The aim was to find which of 11 crystals that contain germanium had a band gap of 2.746 eV, within 0.090 eV. The band gap was calculated with PBE in GPAW with local orbitals, one candidate at a time. The crystal structures had been relaxed beforehand with PBEsol.

The known values of mean atomic mass for the candidates were:

| candidate | structure | mean atomic mass (u) |
|---|---|---|
| SiGe2SnO8 | Imm2 | 35.00 |
| Sc2Ge2Te3Se2 | Cm | 86.21 |
| Ge6SeS5 | P-3m1 | 56.25 |
| HfGe2N4 | Pm | 54.25 |
| HfSi2GeO8 | I-4m2 | 36.27 |
| HfTiGe2O8 | I-4 | 41.63 |
| SiGeO4 | Pmn2_1 | 27.45 |
| HfGeO4 | Cmmm | 52.52 |
| Si4GeSn | P-1 | 50.61 |
| HfSiGeSnO8 | I-4m2 | 43.83 |
| GeSiC2 | P3m1 | 31.18 |

Earlier results for crystals that contain germanium had shown that those with a higher mean atomic mass mostly had a smaller band gap. This guided the choice of candidates.

Calculation began with HfGe2N4, whose band gap came out at 1.452 eV. Since the value was below the target, the search moved to a lower mean atomic mass with GeSiC2, at 31.18 u, which gave 1.728 eV. A result that low called for a lower mean atomic mass. The next candidate, SiGeO4, with a mean atomic mass of 27.45 u, gave 2.705 eV. With this result, the crystal that had been sought was found after three runs.